### Screening crystals that contain beryllium for a chosen value of the band gap

To find which of 12 crystals that contain beryllium reaches a band gap of 2.38 eV within 0.40 eV, the candidates are calculated one by one with HSEsol in VASP. Relaxed structures were taken from a prior step with PBEsol.

The mean atomic mass is already known for every candidate and is listed below.

```
candidate    structure  mean atomic mass (u)
BeSe       zinc blende                  44.0
HfBeSi        P6_3/mmc                  71.9
BePb2SeS2         P3m1                  94.4
Be2TeSe          P-4m2                  56.1
ZrBeSi        P6_3/mmc                  42.8
BeO           wurtzite                  12.5
LaYBe2O5            Cc                  36.2
BeCdSeS           P3m1                  58.1
BeO           P4_2/mnm                  12.5
NaBeAs        P6_3/mmc                  35.6
BeCdTeSe          P3m1                  82.0
BeH2            rutile                   3.7
```

The choice of the next candidate draws on earlier results for crystals that contain beryllium: there, a higher mean atomic mass mostly accompanies a smaller band gap. For BeSe, the first candidate, the band gap comes out as 3.38 eV. Too high a result points to a higher mean atomic mass, and Be2TeSe, at 56.1 u, is calculated next, yielding 2.51 eV. With this result inside the tolerance, the search among crystals ends after two runs.